Finding a match for a given ionisation energy in films with (100) faces

Search among 10 films with (100) faces for an ionisation energy of 7.81 eV, tolerance 0.10 eV. Method: HSEsol in VASP, one candidate per run. All geometries come from a prior relaxation with r2SCAN. The candidates and their band gap, as found in earlier calculations, are as follows.

\begin{tabular}{lrrr}
\hline
candidate & crystal structure & film & band gap (eV) \\
\hline
SrBiIO2(100) & Cmcm & 8.8 Å & 1.9 \\
Sr2TiSnO6(100) & I4/m & 11.2 Å & 4.2 \\
Al4InSb4P(100) & I-4 & 9.6 Å & 0.9 \\
In3SbAsP(100) & Imm2 & 8.9 Å & 1.2 \\
GaIn4As5(100) & I-4 & 19.0 Å & 1.2 \\
ScIn2N3(100) & Cmc2\_1 & 16.0 Å & 2.2 \\
GaIn2SbAs2(100) & Imm2 & 8.6 Å & 1.6 \\
HfTiO4(100) & I-4m2 & 5.8 Å & 4.1 \\
LaZnSbO(100) & P4/nmm & 4.2 Å & 1.2 \\
YSc2InN4(100) & I4/mmm & 11.6 Å & 1.9 \\
\hline
\end{tabular}

Earlier results on films with (100) faces are used here. In that group, the ionisation energy is mostly higher where the band gap is larger.

We start with SrBiIO2(100). Result: 6.29 eV. The result is below target. We move to a larger band gap and pick HfTiO4(100) (4.1 eV). Result: 7.76 eV. This is the crystal in question, and the search is done.